This section looks at the mean nearest-neighbour distance of SiC (wurtzite). We look for the pressure where it equals 1.882 Å, within 0.001 Å. All runs use PBE in VASP. The runs are limited to 0, 2, 4 and 6 GPa.

We start at 0 GPa. The result is 1.893 Å. The result was too high, so the setting had to change. From physics, pressure usually brings the atoms closer together. This points to 4 GPa, which gave 1.882 Å. This is within the tolerance, and the search is finished.